Target: a density of 9.288 g/cm³ (tolerance 0.004 g/cm³) for Co2NiAg (P3m1), adjusted through the strain along [0001] under uniaxial stress. Method: EAM, LAMMPS. The computed settings are restricted to -1, -0.5, 0, +0.5 and +1 %.

At 0 %, the first calculation yields 9.250 g/cm³. The value obtained so far is too low, and stretching a crystal usually lowers its density. The search therefore moved to −1 %, where the result is 9.289 g/cm³.

With this result inside the tolerance, the search is complete. It required two runs. The setting that would give exactly 9.288 g/cm³, interpolated between the runs, is about −0.974 %.